# Tuning the density of GaInCuAgSe4 (I-4) by biaxial strain in the (100) plane

The density of GaInCuAgSe4 (I-4) is to reach 5.762 g/cm³, within 0.005 g/cm³, by a suitable choice of biaxial strain in the (100) plane. Calculations with SOGGA in VASP find it. The search is restricted to 0, +1, +2 and +3 %, since no other settings can be run.

We begin at 0 % and obtain 5.830 g/cm³. So far the result is too high, and stretching a crystal usually lowers its density. This points to +1 %, which gives 5.795 g/cm³. By a straight line through the last two runs, the target lies at about +1.9 %. Running +2 %, the closest available, yields 5.765 g/cm³. The result meets the target 5.762 g/cm³ within the tolerance, so no further run is needed.